There are 10 crystals of two elements to choose from. We want one with a longitudinal speed of sound of 6.5 km/s, give or take 0.1 km/s. We calculate one candidate at a time with PBEsol in VASP.

We already have the volume per atom for each candidate from earlier calculations. Here they are.

```
candidate            volume per atom (Å³)
Ta2Mo (Fmmm)                        16.81
Fe3Cu (Cu3Au type)                  10.87
MnFe3 (Pmm2)                         9.91
LaCu (Pnma)                         23.49
CuS2 (Pa-3)                         15.51
Nb3Sb (Pm-3n)                       17.93
TaSi2 (I4/mmm)                      14.42
OsSe2 (Pnnm)                        18.27
Cu2Pt (cubic Laves)                 12.45
SiS2 (P3_221)                       20.98
```

The choice was guided by earlier results for crystals of two elements. In that group, those with a larger volume per atom mostly have a lower longitudinal speed of sound.

1. Our first candidate is SiS2, with a calculated longitudinal speed of sound of 4.9 km/s.
2. That value is too low. We move to a smaller volume per atom and take CuS2, whose volume per atom is 15.51 Å³. The result is 5.7 km/s.
3. A straight line through the last two results puts the target at a volume per atom of about 10.04 Å³. Of the crystals left, MnFe3 comes closest, at 9.91 Å³. It gives 7.9 km/s.
4. Fitting a straight line to the last two results, we expect the target at a volume per atom of about 13.47 Å³. The best match left is TaSi2, with 14.42 Å³. This gives 6.6 km/s.

It meets the target within the tolerance. The search needed four runs to find this crystal.